At which strain along [001] under uniaxial stress does the transverse strain of B2PN (P-4m2) come to -0.200 %, within 0.020 %? We determine this with PBEsol in Quantum ESPRESSO 7.5. The available settings are -1, -0.5, +0.5 and +1 %, and no others.

The first run, at -1 %, gives 0.220 %. So far the result is too high, and a crystal that is stretched in one direction usually shrinks across it. The search therefore continues with +0.5 % and obtains -0.105 %. Drawing a straight line through the last two results, we expect the target at about +0.94 %. The nearest setting, +1 %, yields -0.206 %. With this value inside the tolerance, no further run is needed.

The following table summarises all of these runs in the sequence in which they are carried out.

| strain (%) | transverse strain (%) |
|---|---|
| -1 | 0.220 |
| 0.5 | -0.105 |
| 1 | -0.206 |